The task is to find the biaxial strain in the (0001) plane that brings the density of Ti3SiC2 (P6_3/mmc) to 4.55 g/cm³ within 0.01 g/cm³. I use CHGNet 0.3.0 in the chgnet package for each run. For the calculations, I am limited to -3, -1.5, 0, +1.5 and +3 %.

At -1.5 % I obtain 4.57 g/cm³. So far the value is too high. From physics, stretching a crystal usually lowers its density. I therefore continue with +1.5 %, and the result is 4.43 g/cm³.

Since the results at -1.5 % and +1.5 % bracket the target, I run next at 0 %, between the two, and get 4.50 g/cm³. The target of 4.55 g/cm³ lies between the results for -1.5 % and 0 %, which are neighbouring settings, but neither result is within the tolerance. The closest is -1.5 %, with 4.57 g/cm³. A straight line between the two results reaches the target at about -1.1 %.

The table below lists every run I made, in the order I made them.

| strain (%) | density (g/cm³) |
|---|---|
| -1.5 | 4.57 |
| 1.5 | 4.43 |
| 0 | 4.50 |